At which biaxial strain in the (10-10) plane does the density of LiCo6P4 (P-6m2) come to 6.64 g/cm³, within 0.02 g/cm³? Calculations with PET-OMAD-S, run in UPET 0.3.1, are used to answer this. Runs are restricted to the settings 0, +1.5, +3 and +4.5 %.

At 0 %, the first result is 6.76 g/cm³. So far the result is too high. It is known that stretching a crystal usually lowers its density. The next setting was therefore +1.5 %, which gave 6.63 g/cm³. With this, the target of 6.64 g/cm³ is matched within the tolerance. The search ends here.